At which biaxial strain in the (0001) plane does the mean nearest-neighbour distance of Hg4Se3S (P3m1) reach 2.615 Å, within 0.002 Å? Calculations with r2SCAN in VASP answer this. The available runs use -2.4, -1.2, 0, +1.2 and +2.4 %, and nothing lies in between.

Starting at 0 %, we find 2.639 Å. So far the value is too high. We know that stretching a crystal usually moves its atoms apart. This points to -1.2 % as the next setting, and it yields 2.629 Å.

Drawing a straight line through the last two results, we expect the target at about -2.9 %. The closest setting we can use is -2.4 %, which yields 2.616 Å. This meets the target of 2.615 Å within the tolerance, after three runs in total.

All runs from the steps above appear in the table below, in the sequence in which they take place.

<table>
<tr><th>strain (%)</th><th>mean nearest-neighbour distance (Å)</th></tr>
<tr><td>0</td><td>2.639</td></tr>
<tr><td>-1.2</td><td>2.629</td></tr>
<tr><td>-2.4</td><td>2.616</td></tr>
</table>